### Lattice parameter c of Ga2B3As2N3 (Cm) as a function of pressure

The aim is the pressure giving Ga2B3As2N3 (Cm) a lattice parameter c of 7.649 Å, within 0.004 Å, found by PBEsol calculations in CP2K 2026.2. Results are available solely for 0, 2, 4 and 6 GPa.

The search starts at 0 GPa, with 7.722 Å. The value so far is too high. Since pressure usually shortens the lattice parameters, the next run uses 2 GPa, which gives 7.696 Å. By a straight line through the two latest runs, the target lies at about 5.6 GPa, so 6 GPa is next, giving 7.648 Å. This is within the tolerance of the target, and the search ends.